**Finding the pressure that gave Al2B2SbN3 (Amm2) a set change in volume per atom**

Calculations with PBEsol in VASP were used to find the pressure that brought the change in volume per atom of Al2B2SbN3 (Amm2) to -4.7 %, within 0.3 %. We could run the calculations at 2, 4, 6 and 8 GPa, and at no other settings.

Run 1 was made at 8 GPa and gave -9.0 %. The result of the first run, made at an end of the range of settings, was too low. That left only the settings on one side. 6 GPa was tried next and gave -6.9 %. A straight line through the last two runs reached the target at about 3.9 GPa. The nearest available setting was 4 GPa, which gave -4.8 %. The search ended here, since the result was inside the tolerance. Total: three runs.